The aim is to find which of 13 crystals of space group P3m1 has an elastic constant C11 of 384 GPa, within 10 GPa. The elastic constant C11 is calculated for one candidate at a time with PET-OMAD-S in UPET. Earlier calculations give the mean nearest-neighbour distance for every candidate, as shown in the following table.

| candidate | mean nearest-neighbour distance (Å) |
|---|---|
| AlWAsC | 2.14 |
| Cd6Te2SeS3 | 2.59 |
| ZrNb3Mo2N6 | 2.20 |
| AlGa3In2N6 | 1.96 |
| AgAuI2 | 2.77 |
| ZrHfCN | 2.28 |
| ZrNb2CN2 | 2.21 |
| Ga5InSbAs5 | 2.47 |
| Ta2Nb2CN | 2.17 |
| Ga2In4Sb5As | 2.69 |
| Mg6Te2SeS3 | 2.52 |
| Al2GaIn3N6 | 2.00 |
| Zn6Te3Se2S | 2.47 |

The candidates are crystals of space group P3m1. For such crystals of space group P3m1, earlier results link a larger mean nearest-neighbour distance with a lower elastic constant C11 in most cases. The choice relies on this link.

The first candidate is AgAuI2, with an elastic constant C11 of 48 GPa.

Below target. Next is ZrNb2CN2, chosen for its smaller mean nearest-neighbour distance (2.21 Å), with the result 433 GPa.

Fitting a straight line to the last two points gives a target mean nearest-neighbour distance near 2.28 Å. ZrHfCN, with 2.28 Å, is the nearest candidate left and gives 383 GPa.

The value falls inside the tolerance. This is the crystal the search was for.